### Finding the biaxial strain in the (110) plane that gives Zr3HfO8 (P-42m) a chosen mean nearest-neighbour distance

For Zr3HfO8 (P-42m), the mean nearest-neighbour distance is to be brought to 2.0668 Å within 0.0002 Å by choosing the biaxial strain in the (110) plane. Runs use PBEsol in the unnamed code. The available settings are -3, -2, -1 and 0 %, and no others.

Starting at 0 %, the value comes out at 2.0671 Å.

-1 % is tried next because the value so far is too high and stretching a crystal usually moves its atoms apart. The result is 2.0662 Å. The results for -1 % and 0 % lie on either side of 2.0668 Å. These are adjacent settings, so there is nothing left to try, and neither is within the tolerance. Of the two, 0 % comes closer with 2.0671 Å. Interpolating linearly gives about -0.3 % for the target.